The target is a band gap of 5.67 eV, with a tolerance of 0.20 eV. There are 10 crystals of two elements to choose from. We calculate them one at a time, with B3LYP in VASP. The mean atomic mass does not need to be calculated. The table below gives it for every candidate.

| candidate | mean atomic mass (u) |
|---|---|
| SiO (CsCl type) | 22 |
| Ta2N (CdI2 type) | 125 |
| BN (Fmm2) | 12 |
| TiAs (CsCl type) | 61 |
| InP (zinc blende) | 73 |
| PbTe (CsCl type) | 167 |
| NaCl (CsCl type) | 29 |
| MgO (zinc blende) | 20 |
| PtSe (WC type) | 137 |
| CuI (zinc blende) | 95 |

The mean atomic mass is a good guide here. For crystals of two elements, earlier results show that a higher mean atomic mass mostly means a smaller band gap. We choose candidates with this in mind.

The search starts at PtSe. There the band gap is 0.00 eV. The value lies below the target. The next candidate should have a lower mean atomic mass. MgO has 20 u, and it gives 5.70 eV. This is the crystal we were looking for. The search stops here.